In this example we had 9 crystals of four elements and wanted to find one with an effective hole mass of 0.977 mₑ, within 0.030 mₑ. We calculated the effective hole mass with r2SCAN+SOC in the unnamed plane-wave code, one candidate at a time. The structures used here came from an earlier relaxation with r2SCAN. Before starting, we collected the band gap of every candidate from earlier calculations, as shown in the following table.

| candidate | structure | band gap (eV) |
|---|---|---|
| Si14Ge4SnC | P1 | 0.513 |
| CuSiAsS | R3m | 0.381 |
| YSc2AlN4 | I4/mmm | 0.747 |
| BaTiAg2S4 | I222 | 0.584 |
| Cs3K2AgSb2 | R-3m | 1.372 |
| YSc2GaN4 | I4/mmm | 0.880 |
| YSc2AlN4 | R3m | 0.591 |
| Lu2YAlN4 | R3m | 0.562 |
| CdAg2SiS4 | I-42m | 1.404 |

We used a trend seen in earlier results for crystals of four elements: those with a larger band gap mostly had a larger effective hole mass. This guided which candidate we picked.

1. Our first calculation was for CuSiAsS, which gave 0.384 mₑ.
2. The last value was too low, so we looked for a larger band gap. With 0.880 eV, YSc2GaN4 fit, and it gave 0.472 mₑ.
3. The result was below the target. We therefore picked CdAg2SiS4, with a larger band gap of 1.404 eV, and got 0.979 mₑ.

This crystal met the target of 0.977 mₑ within the tolerance, so we stopped.